### The biaxial strain in the (001) plane that gives ZnSnP2 (I-42d) a chosen strain normal to the plane

Calculations with r2SCAN, run in VASP, were used to find the biaxial strain in the (001) plane that brings the strain normal to the plane of ZnSnP2 (I-42d) to -1.93 %, allowing a deviation of 0.20 %. Calculations for this entry are available only at -2, -1, +1 and +2 %.

A first calculation at -1 % returns 0.93 %. So far the result is too high. It is known that a crystal that is stretched in a plane usually gets thinner across it, so +2 % is the natural next step, and it gives -1.90 %. This result lies within the tolerance, and the search ends.